# Which of the crystals that contain aluminium reaches a target band gap

Among 9 crystals that contain aluminium, we look for a band gap of 0.89 eV within 0.10 eV, computing each candidate with WC in SIESTA.

The mean atomic mass is already known for every candidate. The table lists it:

```
candidate,structure,mean atomic mass (u)
AlCuNF,P3m1,30.9
AlRh,CsCl type,64.9
LaScAl2O6,P3m1,33.4
AlInSbN,P3m1,69.4
ScAl2BiO6,R3,40.4
ZnAl4Ag2Pd,Amm2,61.9
AlNi2Ge,P4/mmm,54.2
AlGa3As3P,Cm,61.5
Y2AlN3,C2/m,41.1
```

Among crystals that contain aluminium, a higher mean atomic mass has mostly gone together with a smaller band gap in earlier results, and the search makes use of this.

We start with AlRh. The calculation gives 0.00 eV. To raise the result, we pick AlGa3As3P, whose mean atomic mass is lower at 61.5 u. The calculation gives 0.90 eV. This crystal matches the target of 0.89 eV, and the search stops after two runs.